We now use VASP and PBEsol to find out at what share of Zn replaced by Be the heat capacity at 300 K of ZnTe (zinc blende) comes to 23.41 J/(K·mol of atoms), allowing a tolerance of 0.20 J/(K·mol of atoms). Each calculation has to use one of the settings listed here: 0, 25, 50, 75 and 100 %.

Our first calculation is at 50 %. The result is 22.63 J/(K·mol of atoms). We are below the target, and we cannot tell from one result which way to go. A run at 0 % gives 24.19 J/(K·mol of atoms). Fitting a straight line to the last two runs puts the target at about 25 %. Running at the nearest available setting, 25 %, we obtain 23.44 J/(K·mol of atoms). The result is close enough to the target value of 23.41 J/(K·mol of atoms), so no further runs are needed.

The table below lists every run described above, in the order in which they were carried out.

```
share replaced (%),isobaric heat capacity at 300 K (J/(K·mol of atoms))
50,22.63
0,24.19
25,23.44
```